This part looks for a crystal among 10 films that contain carbon whose ionisation energy is 10.7 eV, with a tolerance of 0.1 eV. Candidates are calculated one after the other with HSE06@PBE, using GPAW. A separate method, PBEsol, was used to relax the crystal structures before these calculations were made.

For each candidate, the band gap has been calculated before, and the values are given in the table below.

| candidate | crystal structure | film | band gap (eV) |
|---|---|---|---|
| SnC(110) | zinc blende | 8.9 Å, H-capped | 2.52 |
| CO2(0001) | P3_221 | 4.6 Å | 7.67 |
| Ge2SnC3(010) | Imm2 | 5.0 Å, H-capped | 3.47 |
| HfSiC2(11-20) | P3m1 | 8.3 Å | 1.77 |
| Si3GeC2(110) | C222_1 | 13.6 Å | 1.09 |
| Pb3C3S2O7(010) | – | 8 Å, S at the surface | 3.28 |
| Zn5Si5Se2C5S3(11-20) | – | 8 Å, Se at the surface | 1.70 |
| Zn5Si5C5S3O2(11-20) | – | 8 Å, O at the surface | 1.40 |
| CaC2(010) | C2/c | 8.2 Å | 3.40 |
| LiC(010) | Immm | 12.1 Å | 3.99 |

For films that contain carbon, previous calculations suggest that a larger band gap usually goes together with a higher ionisation energy. The search made use of this trend.

For the first candidate, Pb3C3S2O7(010), the calculated ionisation energy is 6.3 eV. Since the result is below the target, a crystal with a larger band gap is chosen next. This is LiC(010), whose band gap is 3.99 eV, and it gives 7.2 eV. The result lies below the target, so CO2(0001) is tried next, as its band gap is larger (7.67 eV). It gives 10.7 eV. This result is close enough to the target of 10.7 eV, so the search ends with this crystal after three runs.